# The biaxial strain in its plane at which GeSb2Te4 (single layer) reaches a given minimum direct gap

The runs below search for the biaxial strain in its plane that gives GeSb2Te4 (single layer) a minimum direct gap of 0.446 eV, allowing 0.005 eV either way. They were done with PBE in GPAW 26.7.0 with local orbitals. All crystal structures in this set come from an earlier relaxation with PBEsol. The data set contains runs for -0.75, 0, +0.75 and +1.5 %, and for no other settings.

The first run, at 0 %, gives 0.506 eV. The value is above the target, and a single run does not show the direction to take. A second run at -0.75 % gives 0.542 eV. Drawing a straight line through the last two results puts the target near +1.25 %. The closest setting that can be used is +1.5 %, and it gives 0.449 eV. This meets the target of 0.446 eV within the tolerance. The search took three runs in total.